# Selection from crystals that contain lutetium by effective hole mass

Which of 10 crystals that contain lutetium has an effective hole mass of 1.593 mₑ within 0.040 mₑ? To answer this, the effective hole mass was calculated candidate by candidate using r2SCAN+rVV10 in VASP 6.6.1. The structures used in these calculations had previously been relaxed with r2SCAN.

Earlier calculations give the following values of the minimum direct gap for the candidates.

```
candidate	minimum direct gap (eV)
K2LiLuCl6 (R-3m)	5.67
LaLuAl2O6 (P4/mmm)	4.19
LuYSi2O7 (C2/m)	5.24
Cs2LiLuCl6 (R-3m)	5.85
La2LuAl3O9 (P-3m1)	4.11
Lu3Y3Ta2O14 (C2)	4.09
La2LuAlO6 (C2/m)	4.37
Rb2LiLuCl6 (R-3m)	5.82
LuAlO3 (P6_3/mmc)	4.50
CsLuBr2Cl2 (R3m)	4.90
```

The choice of candidates relied on earlier results for crystals that contain lutetium, in which the effective hole mass is mostly larger where the minimum direct gap is larger.

1. Starting with Rb2LiLuCl6, the effective hole mass comes out as 1.676 mₑ.
2. Since the value exceeds the target, K2LiLuCl6 was taken next because of its smaller minimum direct gap of 5.67 eV. The result is 1.604 mₑ.

With this result within the tolerance, the search is complete. It required two runs.